Screening crystals that contain scandium by effective hole mass

Among 10 crystals that contain scandium, the aim is one with an effective hole mass of 0.699 mₑ, within 0.080 mₑ. Candidates are calculated one after another with PBE in CP2K. Earlier calculations already give the band gap of every candidate. They are listed below.

```
candidate  structure  band gap (eV)
La2ScFeO6        R-3           0.75
LuScTa2O8       Imm2           3.14
Y6ScInN8        R-3m           0.42
YScAl2N4        Cmmm           0.83
Mg2ScVO6          Cc           2.21
LaScB2O6         R-3           4.62
ScAgSe2          R3m           0.88
Sc2InN3         P3m1           1.62
Y2ScGaN4        R-3m           0.63
YScInN3         I4mm           0.66
```

In earlier results for crystals that contain scandium, the effective hole mass was mostly larger where the band gap was larger. I took this as the guide for the search.

For LuScTa2O8, the first candidate, the result is 2.309 mₑ. Since the value is too high, the next choice is ScAgSe2, whose band gap is smaller at 0.88 eV. The result is 0.325 mₑ. A linear estimate through the last two results puts the band gap at about 1.31 eV. The nearest remaining crystal, Sc2InN3 at 1.62 eV, gives 0.659 mₑ. This is the crystal I was looking for, so the search ends here.